# On the biaxial strain in the (11-20) plane required for a given volume per atom of MnTe (NiAs type)

For MnTe (NiAs type), the biaxial strain in the (11-20) plane is sought at which the volume per atom comes to 21.76 Å³, within 0.02 Å³. Each run is a calculation with LDA in CP2K. The set of settings at which calculations were possible is limited to 0, +0.5, +1 and +1.5 %.

Calculated at 0 %, the value is 21.50 Å³. At this stage the result is too low. It is known that stretching a crystal usually gives it more volume, and the search therefore moves to +0.5 %. This setting gives 21.64 Å³. Drawing a straight line through the two most recent results suggests about +0.93 %. The run is therefore made at +1 %, the nearest available setting, and yields 21.77 Å³. This lies within the tolerance around the target of 21.76 Å³, and the search ends after three runs.